Finding a crystal with the wanted density among crystals that contain arsenic

Which of these 14 crystals that contain arsenic has a density of 8.80 g/cm³, within 0.20 g/cm³? I calculated the density with PBEsol in GPAW, one candidate at a time.

I had the mean atomic mass for every candidate beforehand. Here it is:

```
candidate          mean atomic mass (u)
Cd4Ge4As7P (R3m)                  80.97
Au4Pb2SbAsP2 (Cm)                146.09
NaAsTeSe (P3m1)                   76.12
KAsF6 (R-3m)                      28.50
GaSbAs2 (R3m)                     85.33
AlIn5As6 (Cm)                     87.55
K4BeAsP (R3m)                     38.76
AlIn7As8 (Pmm2)                   89.38
Tl3AsSe2S (Cm)                   125.44
GaTlAs2 (P4/mmm)                 105.99
In2SbAs (P3m1)                   106.58
Cs4Si2AsP3 (Cm)                   75.57
Re4As6S3 (R3m)                    99.27
Cs4As3Cl3 (Cm)                    86.28
```

The choice follows a trend seen earlier among crystals that contain arsenic, where a higher mean atomic mass mostly goes with a higher density.

I started with KAsF6, which gives 3.26 g/cm³. To bring the value up I chose Re4As6S3, with a higher mean atomic mass (99.27 u). It gives 8.93 g/cm³. This crystal is the match, and the search is finished after two runs.